We seek the biaxial strain in the (001) plane at which the mean nearest-neighbour distance of In2Ni3Sb2 (C2/m) equals 2.5559 Å to within 0.0020 Å. The calculations use PET-OMat-S as implemented in UPET 0.3.1. Runs are limited to -1.5, 0, +1.5 and +3 %, and no intermediate settings are available.

The first run, at 0 %, gives 2.5768 Å.

Physically, stretching a crystal usually moves its atoms apart. As the value so far is too high, the next run was made with -1.5 %, which yields 2.5573 Å. The deviation from the target is now within the tolerance. In all, two runs were made.